Among 12 crystals of space group P2_1/c, the aim is to find a crystal with a minimum direct gap of 2.22 eV, within 0.20 eV. The calculations use HSE06@PBE in GPAW and treat one candidate at a time. All structures used here had first been relaxed with PBEsol. The candidates are listed below together with their known mean atomic masses.

```
candidate  mean atomic mass (u)
LiYO2                        32
Sn2P2O7                      37
PbS2O5                       44
BaLa2ZrO6                    60
HfS2                         81
RbHSO4                       26
KHSO4                        19
CsHSO4                       33
ZrSe2                        83
HfZn2SnO6                    52
RbBSe3                       67
RuP4                         45
```

Since earlier results for crystals of space group P2_1/c show that those with a higher mean atomic mass mostly have a smaller minimum direct gap, the mean atomic mass of each candidate offered a guide to where its minimum direct gap would lie. Sn2P2O7 is calculated first. Its minimum direct gap is 4.34 eV. The result is too high. Turning to a higher mean atomic mass, the next candidate is BaLa2ZrO6 (60 u), which gives 4.03 eV. This is above the target, and ZrSe2 is chosen next for its higher mean atomic mass of 83 u. It yields 1.45 eV. The last two results, joined by a straight line, point to a mean atomic mass of about 76 u. Running HfS2 (81 u), the nearest remaining, gives 2.12 eV. The search ends here, as this crystal is the one that was looked for.